Matching a chosen band gap within crystals that contain magnesium

Runs with LDA+U in Quantum ESPRESSO 7.5 are made on 13 crystals that contain magnesium, one candidate at a time, to find one with a band gap of 1.4 eV to within 0.1 eV. The geometries used here come from an earlier relaxation with PBEsol.

Below, for each candidate, is its mean atomic mass, which is known beforehand.

```
candidate	structure	mean atomic mass (u)
MgCdTe2	P3m1	97.98
MgZnO2	R-3m	30.42
MgZnO2	Fmm2	30.42
MgVO3	Cmcm	24.65
MgVSe2	C2/m	58.30
MgZnTe2	P3m1	86.22
MgZnCdO3	Cm	41.68
MgZnO2	P3m1	30.42
MgZnCdO3	P1	41.68
MgMnTe2	P3m1	83.61
MgVO2	C2/m	26.81
Mg4CdSe3S2	I-4m2	51.07
MgV2ZnO6	Amm2	28.76
```

Earlier results for crystals that contain magnesium show that those with a higher mean atomic mass mostly have a smaller band gap, which guides the choice here.

Starting with Mg4CdSe3S2: 1.9 eV. Too high. Moving to a higher mean atomic mass, we try MgMnTe2 (83.61 u), which gives 1.3 eV. This crystal meets the target of 1.4 eV, so no further candidates need checking.